**Which biaxial strain in the (001) plane gives Li5CuSO2 (P4/mmm) the wanted volume per atom**

At which biaxial strain in the (001) plane does the volume per atom of Li5CuSO2 (P4/mmm) reach 12.85 Å³, within 0.03 Å³? We answer this with PBE calculations in VASP 6.6.1. Runs are restricted to -1.2, 0, +1.2 and +2.4 %, and no other settings can be requested.

Starting at 0 %, the result is 12.67 Å³. Stretching a crystal usually gives it more volume. With the value so far too low, the search continues at +1.2 %, which yields 12.87 Å³. The result lies within the tolerance, and the search ends after two runs.